**Finding the biaxial strain in the (001) plane that gives SiSn (rock salt) a chosen Fermi velocity**

Our question is at what biaxial strain in the (001) plane the Fermi velocity of SiSn (rock salt) reaches 12.653 ×10⁵ m/s, allowing a tolerance of 0.003 ×10⁵ m/s. To answer it, we run calculations with PBE in GPAW 26.7.0. Only -1.5, -0.75, 0, +0.75 and +1.5 % are available as settings for the runs, and any answer must be chosen from among them.

A first run at 0 % gives us 12.640 ×10⁵ m/s. That lies below the target, and one run alone cannot tell us the direction. A second run at -0.75 % gives 12.644 ×10⁵ m/s.

We moved the right way, but the target has not been reached yet. The next run, further on at -1.5 %, gives 12.651 ×10⁵ m/s. The result lies within the tolerance, which means the search is finished. Reaching 12.653 ×10⁵ m/s took three runs.